Finding the pressure that gives Al2O3 (R-3c) the wanted density

Task: find the pressure at which the density of Al2O3 (R-3c) reaches 3.88 g/cm³, within 0.01 g/cm³. Each trial is a PBE calculation in GPAW. You may choose from 0, 1.5, 3, 4.5 and 6 GPa, and no other settings are possible.

The search begins at 1.5 GPa, which gives 3.86 g/cm³. So far the result is too low, and it is known that pressure raises the density. The search therefore continues with 3 GPa and obtains 3.88 g/cm³. With this, the result is within the tolerance and we stop after two runs.